**Finding the biaxial strain in the (001) plane at which GeSn2C (P-4m2) reaches a wanted in-plane stress**

This search targets an in-plane stress of 1.4 GPa (within 0.3 GPa) for GeSn2C (P-4m2), varying the biaxial strain in the (001) plane. All runs use r2SCAN in GPAW 26.7.0. Runs can be performed at -2, -1, +1 and +2 %, but not at any intermediate setting.

The first calculation, at −2 %, yields −2.8 GPa.

Because more stretching needs more tensile stress, a value that is too low points toward +1 %. That run gives 1.3 GPa.

The result falls within the tolerance, and no further runs are needed.